# Finding the right pressure for the density of HfSi5SnC5 (P3m1)

The goal is to find the pressure at which the density of HfSi5SnC5 (P3m1) comes to 5.639 g/cm³, give or take 0.020 g/cm³. The tool for this is PBEsol, run in VASP 6.6.1. Runs were possible at a fixed set of values, namely 0, 5, 10 and 15 GPa.

The search begins at 5 GPa, which gives 5.493 g/cm³. The result is too low. Basic physics says that pressure raises the density. This makes 10 GPa the sensible next setting. It returns 5.636 g/cm³. This meets the target closely enough, and the search ends.